The biaxial strain in the (110) plane at which the density of SiC (zinc blende) equals 3.029 g/cm³, to within 0.007 g/cm³, is found by calculations in SevenNet 0.13.0 with SevenNet-l3i5. Admissible settings: 0, +1, +2 and +3 %. No intermediate values can be computed.

The search begins at +1 %, where the value is 3.122 g/cm³. The last result is too high, and stretching a crystal usually lowers its density. Accordingly, +2 % is tried next. It yields 3.074 g/cm³. The linear estimate from the last two runs is about +2.9 %. The next run is at the nearest setting, +3 %, and gives 3.028 g/cm³. The deviation from the target 3.029 g/cm³ is within the tolerance. The search ends here.